## Screening crystals that contain iron by volume per atom

Using PBE+U in VASP, we calculate the volume per atom of 9 crystals that contain iron one after the other until one of them comes within 0.30 Å³ of 14.97 Å³.

The mean atomic mass is known beforehand for all candidates and is given in the following table.

```
candidate  structure  mean atomic mass (u)
Sr2FeRuO6     I4/mmm                  42.8
HfNb2FeO8         P2                  45.7
Mg3FeRhO6       C2/c                  29.8
GdAl6Fe6        Immm                  50.3
Fe2PbO3       P2_1/m                  61.1
VFeO3            R-3                  31.0
CsCrFe4O7     Cmc2_1                  40.0
CsFeMo2O8      P-3m1                  42.4
BeFe5O8        F-43m                  29.7
```

To choose among the candidates, we relied on a trend seen in earlier results for crystals that contain iron: a higher mean atomic mass mostly comes with a larger volume per atom.

First we calculate VFeO3 and obtain 10.57 Å³. To bring the value up, we take HfNb2FeO8, which has a higher mean atomic mass (45.7 u). This gives 12.15 Å³. Too low, so we move to a higher mean atomic mass. The candidate GdAl6Fe6 has 50.3 u and gives 14.18 Å³. Since the value is too low, the next choice is Fe2PbO3, with a higher mean atomic mass of 61.1 u. Its result is 17.30 Å³. After four runs, the search ends without a match. The results so far and the rule that guided the search both point to a wanted crystal with a mean atomic mass between 50.3 u and 61.1 u, but none of the candidates not yet tried falls in that range. The closest result was that of GdAl6Fe6, at 14.18 Å³.